Using GPAW 26.7.0 with PBEsol+D3, we search for the biaxial strain in the (001) plane at which AlAs (zinc blende) has a band gap of 1.23 eV, to within 0.01 eV. Runs can be done at 0, +0.75, +1.5 and +2.25 %, but not at any setting in between or beyond.

At 0 %, the first result is 1.31 eV. The value from the first run, taken at one end of the settings, is too high. Settings on one side are all that is left to try. Next comes +1.5 %, giving 1.14 eV. A straight line through the last two runs reaches the target at about +0.71 %. The nearest available setting is +0.75 %, which gives 1.23 eV. That meets the target of 1.23 eV. The search is complete after three runs.